The goal is the strain along [0001] under uniaxial stress that brings the density of TaWMoN3 (R3) to 13.43 g/cm³, within 0.01 g/cm³. We calculate with MACE-MPA-0 in MACE. The data set contains runs at -0.75, 0, +0.75 and +1.5 % only.

The first run, at 0 %, gives 13.48 g/cm³. The current value is too high, and stretching a crystal usually lowers its density. The search therefore continues with +0.75 %, where it finds 13.43 g/cm³. This value falls within the tolerance of the target, so the search ends here after two runs.